The task is to find the biaxial strain in the (11-20) plane at which Mn2SeS (R-3m) has a volume per atom of 16.86 Å³, within 0.04 Å³. Each trial is a PBEsol calculation in the unnamed plane-wave code. It should be borne in mind that the computations are limited to 0, +1.2, +2.4 and +3.6 %.

At 0 % the calculation gives 16.29 Å³. Our value is too low at this stage. Since stretching a crystal usually gives it more volume, the next setting to try is +2.4 %, and it gives 16.84 Å³. We are within the tolerance, so the search is complete.